Which biaxial strain in the (001) plane gives Bi (Cmce) a volume per atom of 32.826 Å³, within 0.040 Å³, is the question here, and calculations with PBE in VASP 6.6.1 settle it. Only the settings -1, -0.5, 0, +0.5 and +1 % enter the calculations, so the answer must come from among them.

The search starts at 0 %, where the result is 32.618 Å³.

The value so far is too low. Since stretching a crystal usually gives it more volume, the search moves to +0.5 %, which gives 32.827 Å³.

With this result inside the tolerance, the search concludes.

Between the runs, an interpolation places the exact value of 32.826 Å³ at about +0.498 %.